Calculations with PET-OMat-S in UPET 0.3.1 determine the strain along [001] under uniaxial stress at which Ta10Si3Ge3 (Fmm2) has a density of 13.19 g/cm³, to within 0.01 g/cm³. The available settings are limited to 0, +1, +2 and +3 %.

Run 1 at 0 % yields 13.32 g/cm³. The value is too high. Since stretching a crystal usually lowers its density, the next setting is +2 %, which gives 13.19 g/cm³. This meets the target of 13.19 g/cm³ within tolerance, so no further runs are needed.